A target bulk modulus among crystals that contain indium

The aim is a bulk modulus of 32.2 GPa (within 2.0 GPa) among 9 crystals that contain indium. PBEsol calculations in GPAW 26.7.0 treat one candidate at a time.

Earlier calculations give the volume per atom of each candidate, as listed below.

\begin{tabular}{lrr}
\hline
candidate & structure & volume per atom (Å³) \\
\hline
Al2InAs3 & I-4m2 & 24.5 \\
In3AsP2 & I4/mmm & 21.0 \\
LiInGe & half-Heusler & 20.7 \\
Mg2InAgSe4 & I-42m & 26.7 \\
YInN2 & P4/mmm & 13.5 \\
Li2InCu & F-43m & 15.2 \\
KGaIn2 & F-43m & 25.3 \\
LiIn2AgTe4 & I-4 & 32.5 \\
Mg3In & Cu3Au type & 21.9 \\
\hline
\end{tabular}

Among crystals that contain indium, a larger volume per atom has mostly gone with a lower bulk modulus in earlier results. The choice of candidates follows this trend.

Starting with Li2InCu yields 54.1 GPa. A larger volume per atom is needed, and In3AsP2 (21.0 Å³) is calculated next, returning 81.2 GPa. For In3AsP2, the value departs from the target despite the guidance from volume per atom. Other factors evidently matter, and the search goes on. Since the value is too high, KGaIn2 is tried next, having a larger volume per atom of 25.3 Å³. It yields 31.1 GPa. This identifies the crystal sought, which concludes the search.